Suppose we want the density of MoP2 (Cmc2_1) to be 6.09 g/cm³, give or take 0.02 g/cm³. What biaxial strain in the (100) plane is needed? Calculations with PET-MAD-S 1.6, using UPET 0.3.1, will tell us. You cannot pick any setting you like, though. A run can be carried out at -2, -1, 0, +1 and +2 % only.

The first run, at +1 %, gives 5.82 g/cm³. So far the value is too low. Since stretching a crystal usually lowers its density, the next setting to try is 0 %, which gives 5.90 g/cm³. If we draw a straight line through the last two results, it meets the target at roughly -2.4 %. We therefore run at -2 %, the closest available setting, and get 6.08 g/cm³. This is near enough to 6.09 g/cm³, so we stop after three runs.